The question is at which strain along [11-20] under uniaxial stress the density of MnCo (R-3m) reaches 9.03 g/cm³, within 0.01 g/cm³. It is answered by calculations with PBE in the unnamed plane-wave code. At settings other than -2, -1, 0, +1 and +2 %, no runs could be done.

The first run, at 0 %, gives 8.99 g/cm³. It is known that stretching a crystal usually lowers its density. With the current value too low, the search therefore moves to -2 %, where the result is 9.08 g/cm³. A linear estimate from the last two results places the target near -0.9 %. The run is made at -1 %, the closest available setting, and yields 9.03 g/cm³. The deviation from the target is now within the tolerance, and the search is concluded.